This section determines the shear strain between [100] and [001] at which BeTeO4 (I-4) has a minimum direct gap of 5.73 eV, to within 0.01 eV, using GLLB-SC calculations in GPAW. I took the structures from an earlier relaxation with r2SCAN. Only a fixed set of settings could be run, namely 0, +1.8, +3.6 and +5.4 %.

The starting point was 0 %, where the value came out as 5.79 eV.

At the extreme setting used first, the result came out too high. This left settings on one side only, and the following run, at +3.6 %, gave 5.73 eV. With this value inside the tolerance, I ended the search, having made two runs.